The task: find the biaxial strain in the (0001) plane at which Si3N4 (P31c) has a band gap of 4.81 eV, give or take 0.03 eV. Each trial is a PBE calculation run in VASP 6.6.1. Only the settings -1.5, -0.75, 0, +0.75 and +1.5 % are open to us, so we work with these.

Our first try is at +0.75 %, and it comes out at 4.52 eV. We are below the target and need a second point to find the direction. At -0.75 %, the result is 4.80 eV. This meets the target of 4.81 eV within the tolerance, which took two runs in all.